For AlGaIn2O6 (P-6m2), the biaxial strain in the (0001) plane is sought at which the band gap amounts to 1.91 eV, with a tolerance of 0.01 eV. Calculations with PBEsol in VASP serve to find it. The settings open to calculation are restricted to -2.25, -1.5, -0.75 and 0 %.

The first run, at 0 %, gives 1.79 eV. The first run was made at the outermost setting available, and the value it gave lies below the target. Only settings on one side therefore remain, and the next run is made at -1.5 %, which gives 1.91 eV. With this result the target of 1.91 eV is reached within the tolerance, and the search is ended.